# Selecting a crystal from crystals that contain germanium by its minimum direct gap

A minimum direct gap of 2.65 eV, within 0.10 eV, is the target. The 9 candidates are crystals that contain germanium, and each is calculated individually with LDA in CP2K. The structures were not relaxed at the level used here. They were relaxed beforehand with r2SCAN. The mean atomic mass of each candidate is already known and listed below.

| candidate | mean atomic mass (u) |
|---|---|
| Si10GeSn (Cm) | 39.3 |
| Si4Ge5Sn (Imm2) | 59.4 |
| GeSn3O8 (Pmmm) | 46.4 |
| Si2GeSn3N8 (Pm) | 42.6 |
| Si3Ge3N8 (Pm) | 29.6 |
| ZrSi3GeSnN8 (R3m) | 34.2 |
| TiGeO4 (P-42_1m) | 30.7 |
| GeSn5N8 (F-43m) | 55.6 |
| Si7Ge4Sn (Cm) | 50.5 |

The choice of candidates rests on earlier results for crystals that contain germanium. In these, the minimum direct gap is mostly smaller where the mean atomic mass is higher.

The first candidate, Si3Ge3N8, gives 3.68 eV.

The result is above the target. The next candidate, Si10GeSn, has a higher mean atomic mass of 39.3 u and gives 0.26 eV.

Line through the last two results: mean atomic mass ≈ 32.5 u. Nearest candidate left is ZrSi3GeSnN8 at 34.2 u. It gives 0.99 eV.

Since the result is too low, TiGeO4 is chosen next for its lower mean atomic mass of 30.7 u. It yields 1.30 eV.

The search ended after four runs without a match. The results so far and the rule that guided the search place the wanted crystal at a mean atomic mass between 29.6 u and 30.7 u. None of the untried candidates has a mean atomic mass in that interval. The closest result was that of Si3Ge3N8, at 3.68 eV.